Search among crystals of space group P4/mmm for a target density

This section searches 11 crystals of space group P4/mmm for a density of 12.26 g/cm³ ± 0.30 g/cm³. Calculations use PET-OMat-S in UPET, one candidate at a time. Mean atomic mass of the candidates, known in advance:

| candidate | mean atomic mass (u) |
|---|---|
| Co2Pd5Pt | 105.6 |
| RuSi2 | 52.4 |
| BaPbSO2 | 81.7 |
| La2PN | 80.7 |
| Ga2NiPt | 98.3 |
| NbCo2Rh | 78.4 |
| Cs2CdPbCl6 | 79.8 |
| Ba3HfTi2O9 | 55.3 |
| Al4Co4NiRu | 50.3 |
| YAlN2 | 36.0 |
| CsMg4P3 | 40.4 |

The choice of the next candidate follows a trend seen in earlier results for crystals of space group P4/mmm: a higher mean atomic mass mostly comes with a higher density.

Candidate 1: Cs2CdPbCl6, result 3.91 g/cm³.

The result falls short of the target. The next choice, Co2Pd5Pt, has a higher mean atomic mass of 105.6 u and gives 12.16 g/cm³.

The crystal sought has been found, after two runs.